## Determination of the biaxial strain in the (0001) plane that gives SiGe3 (P3m1) a prescribed mean nearest-neighbour distance

This entry determines the biaxial strain in the (0001) plane at which SiGe3 (P3m1) attains a mean nearest-neighbour distance of 2.4311 Å, within a tolerance of 0.0010 Å. The calculations use Tersoff and were run in LAMMPS. Only the settings -1.2, 0, +1.2 and +2.4 % are accessible to calculation.

The first run, at 0 %, gives 2.4147 Å.

The value obtained so far is too low. Since stretching a crystal usually moves its atoms apart, the next run is made at +2.4 %, which gives 2.4304 Å.

The result is thus close enough to the target, and the search is complete after two runs.